At what biaxial strain in the (001) plane is the volume per atom of GaAlSb2 (Cm) 29.5 Å³, to within 0.1 Å³? We find out with PET-MAD-S 1.6 calculations in UPET. Runs are possible only at 0, +0.8, +1.6 and +2.4 %.

At 0 %, the first result is 29.2 Å³. The current result is too low. It is known that stretching a crystal usually gives it more volume. This points to +1.6 %, which gives 29.8 Å³. A straight line through the last two runs reaches the target near +0.80 %. The nearest available setting is +0.8 %, which gives 29.5 Å³. That is within the tolerance. The search ends after three runs.